This search looked for a crystal among 11 point defects in crystals that contain silicon whose maximum gap near the Fermi level was 1.87 eV to within 0.07 eV. Each candidate was calculated separately with PBE in CP2K 2026.2. The following values of distance to the site's neighbours, one per candidate, came from earlier calculations.

```
candidate  crystal structure                                                             defect  mean distance to neighbours (Å)
Si3Ge3N8                  Pm                                                            6.25% O                             1.89
Si2Ge                     Cm                                          B-doped, cell of 24 atoms                             2.13
SiSn                    P3m1                                                           8.33% Al                             2.67
Si4Ge5Sn                  Cm                                         Bi-doped, cell of 30 atoms                             2.76
Si5Ge                  I-4m2                                         Sb-doped, cell of 30 atoms                             2.62
SiSnC2                  P3m1                                          N-doped, cell of 32 atoms                             2.12
LuNbSi2O8              I-4m2                                         Ge-doped, cell of 48 atoms                             1.77
TiPtSi                 I-4m2                    25% Ta, −0.8% biaxial strain in the (001) plane                             2.56
SiGeO4                  Cmmm  Sb-doped, +1% biaxial strain in the (001) plane, cell of 24 atoms                             2.06
SiGe                      Cm                                         Sb-doped, cell of 36 atoms                             2.65
Si                   diamond                                         Ga-doped, cell of 32 atoms                             2.41
```

Earlier results for point defects in crystals that contain silicon showed that those with a larger distance to the site's neighbours mostly had a smaller maximum gap near the Fermi level. This guided the choice of candidates.

The search began with N-doped SiSnC2, whose maximum gap near the Fermi level came out as 0.53 eV. The result was below the target, so the next candidate had a smaller distance to the site's neighbours. This was Ge-doped LuNbSi2O8 (1.77 Å), which gave 2.62 eV. A straight line through the last two results gave about 1.90 Å for the distance to the site's neighbours at the target. The candidate left closest to this was Si3Ge3N8 with 6.25% O, at 1.89 Å, and it gave 1.88 eV. Its result lay close enough to the target of 1.87 eV, so this was the crystal that was looked for.